Sought: one of 11 crystals that contain nitrogen with a band gap of 4.1 eV, within 0.1 eV. Candidates are calculated one at a time with PBE in SIESTA. The structures used here were relaxed with PBEsol in advance.

The mean atomic mass of each candidate is already known:

| candidate | mean atomic mass (u) |
|---|---|
| HfTiN2 (C2) | 63.59 |
| AlGa7N8 (P3m1) | 39.19 |
| LiNbNCl (P-6m2) | 37.33 |
| NaNbNCl (P-6m2) | 41.34 |
| ScAl2Ga3N6 (P31m) | 32.68 |
| Y2GaBN4 (P3m1) | 39.30 |
| Hf3Ge3N4O6 (Amm2) | 56.59 |
| Sc3GaN4 (C2/m) | 32.58 |
| Si3N4 (P6_3/m) | 20.04 |
| Co3Ni3N2 (P321) | 47.61 |
| YAl5N6 (P2/m) | 25.65 |

For crystals that contain nitrogen, earlier results link a higher mean atomic mass to a smaller band gap in most cases. The choice follows this rule. Starting with LiNbNCl gives a band gap of 0.0 eV. The value falls short of the target, so the next candidate has a lower mean atomic mass. Si3N4, at 20.04 u, gives 4.1 eV. This is within the tolerance, and the search stops at this crystal after two runs.